**A target Fermi velocity among crystals that contain ruthenium**

The search covers 9 crystals that contain ruthenium. The goal is a Fermi velocity within 0.07 ×10⁵ m/s of 3.74 ×10⁵ m/s, computed with PBE in CP2K for one candidate after another. The geometries come from a prior relaxation with r2SCAN.

The mean atomic mass of each candidate is already known:

```json
[
  {"candidate": "TiAgRuW", "structure": "P4mm", "mean atomic mass (u)": 110.2},
  {"candidate": "TiTaRu2", "structure": "P4/mmm", "mean atomic mass (u)": 107.7},
  {"candidate": "NbAlRhRu", "structure": "P4mm", "mean atomic mass (u)": 81.0},
  {"candidate": "TiCuRuW", "structure": "P4mm", "mean atomic mass (u)": 99.1},
  {"candidate": "AlCu2Ru", "structure": "Heusler", "mean atomic mass (u)": 63.8},
  {"candidate": "TaAlRhRu", "structure": "P4mm", "mean atomic mass (u)": 103.0},
  {"candidate": "TiIrRuW", "structure": "P4mm", "mean atomic mass (u)": 131.2},
  {"candidate": "AlRhRuW", "structure": "P4mm", "mean atomic mass (u)": 103.7},
  {"candidate": "AlRhRuMo", "structure": "P4mm", "mean atomic mass (u)": 81.7}
]
```

In earlier results on crystals that contain ruthenium, the Fermi velocity was mostly lower for those with a higher mean atomic mass. This trend guides the choice.

The first candidate is TiTaRu2, with a Fermi velocity of 3.17 ×10⁵ m/s. The value is too low. Moving to a lower mean atomic mass, we take TiCuRuW, whose mean atomic mass is 99.1 u, and obtain 3.77 ×10⁵ m/s. The result meets the target, so this crystal ends the search.